## Search over strain along [11-20] under uniaxial stress for a target volume per atom in PtSn (NiAs type)

For PtSn (NiAs type), the goal is a volume per atom of 20.689 Å³ within 0.010 Å³, and the strain along [11-20] under uniaxial stress that gives it is sought through PET-OMat-S calculations in UPET. The available settings were limited to -2, -1, 0, +1 and +2 %.

With the setting at 0 %, the first result is 20.801 Å³. The value so far is too high. Since stretching a crystal usually gives it more volume, the next setting is -2 %, which gives 20.692 Å³. With 20.692 Å³ at -2 %, the target is met after two runs.